# Estimated Vickers hardness among crystals that contain antimony

Among 8 crystals that contain antimony, find one with an estimated Vickers hardness of 6.41 GPa to within 0.09 GPa. Each candidate needs its own r2SCAN calculation in the unnamed code. We start from known values. Earlier calculations give the volume per atom listed here for each candidate.

```
candidate     structure  volume per atom (Å³)
GaAlSb2            P3m1                29.146
In4SbAsP2          Amm2                28.688
Al2Ga2SbAs2P         P2                23.675
Ga3InSbP3           R3m                23.593
In3SbP2           I-4m2                28.689
Al4SbAs2P         P-42m                23.790
Al4SbAsP2            Cm                23.153
AlGa3In2Sb6        P3m1                31.080
```

We use a rule from earlier results for crystals that contain antimony. A larger volume per atom usually comes with a lower estimated Vickers hardness. This guides the choice. The first candidate is Al2Ga2SbAs2P. Its estimated Vickers hardness comes out at 6.60 GPa. That is too high. So we pick a crystal with a larger volume per atom: In4SbAsP2, whose volume per atom is 28.688 Å³. It gives 4.27 GPa. A straight line through the last two results puts the target at a volume per atom of about 24.084 Å³. Of the candidates left, Al4SbAs2P comes nearest, at 23.790 Å³, and it gave 6.42 GPa. That matches 6.41 GPa. The search ends after three runs.